Finding a crystal with a given ionisation energy among films that contain nitrogen

The question was which of 12 films that contain nitrogen has an ionisation energy of 4.03 eV, within 0.08 eV. The ionisation energy was calculated with rev-vdW-DF2 in CP2K 2026.2, for one candidate at a time. All structures used here had first been relaxed with PBEsol.

The table below gives the band gap for each candidate, as obtained in earlier calculations.

```json
[
  {"candidate": "Sc2InN3(10-10)", "crystal structure": "P-3m1", "film": "5.6 Å", "band gap (eV)": 0.362},
  {"candidate": "Sc4InN5(001)", "crystal structure": "I4/m", "film": "6.8 Å", "band gap (eV)": 1.213},
  {"candidate": "CsCSN(100)", "crystal structure": "Pnma", "film": "7.9 Å", "band gap (eV)": 3.724},
  {"candidate": "CaScTlN2(11-20)", "crystal structure": "R3m", "film": "3.4 Å", "band gap (eV)": 0.861},
  {"candidate": "MgSiN2(110)", "crystal structure": "I-42d", "film": "8.1 Å", "band gap (eV)": 2.453},
  {"candidate": "InAlN2(110)", "crystal structure": "I-42d", "film": "5.0 Å", "band gap (eV)": 0.700},
  {"candidate": "ScAlN2(001)", "crystal structure": "I4_1/amd", "film": "8.4 Å", "band gap (eV)": 1.350},
  {"candidate": "MgSnN2(11-20)", "crystal structure": "P3m1", "film": "6.8 Å", "band gap (eV)": 0.504},
  {"candidate": "Ga3AlN4(11-20)", "crystal structure": "P3m1", "film": "6.3 Å", "band gap (eV)": 1.987},
  {"candidate": "ScInN2(010)", "crystal structure": "Cm", "film": "8.9 Å", "band gap (eV)": 1.221},
  {"candidate": "Sc3In2N5(100)", "crystal structure": "C2/m", "film": "18.6 Å", "band gap (eV)": 0.183},
  {"candidate": "Si3N4(0001)", "crystal structure": "P6_3/m", "film": "5.8 Å", "band gap (eV)": 2.289}
]
```

In the search, use was made of earlier results for films that contain nitrogen, which show that a higher ionisation energy is mostly found together with a larger band gap.

First, MgSiN2(110) was calculated, with a result of 5.57 eV.

Too high a result was obtained, and the next candidate, InAlN2(110), was picked for its smaller band gap of 0.700 eV. Its result is 5.21 eV.

The result exceeded the target, and Sc3In2N5(100), whose band gap was 0.183 eV, was chosen for its smaller band gap. It gave 4.08 eV.

The target is met by Sc3In2N5(100), which gave 4.08 eV. The search took three runs.